Searching crystals of two elements for a chosen band gap

The task is to find which of 9 crystals of two elements has a band gap of 4.5 eV, to within 0.1 eV. Calculations with PBE+D4 in the unnamed code give the band gap of one candidate at a time.

For every candidate, the mean atomic mass is available beforehand and appears in the table below.

```
candidate     structure  mean atomic mass (u)
K2S        antifluorite                    37
ZnF2             rutile                    34
CdO           rock salt                    64
BAs           rock salt                    43
LiCl          CsCl type                    21
Li2Se      antifluorite                    31
GeS2              I-42d                    46
NiSi2          fluorite                    38
AgO           CsCl type                    62
```

For crystals of two elements, earlier results link a higher mean atomic mass to a smaller band gap in most cases, and the search relies on this link.

1. First in line is K2S, with a calculated band gap of 2.4 eV.
2. The result falls short of the target. We turn to a crystal with a lower mean atomic mass, LiCl with 21 u, and obtain 4.5 eV.

The search therefore ends with this crystal, after two runs.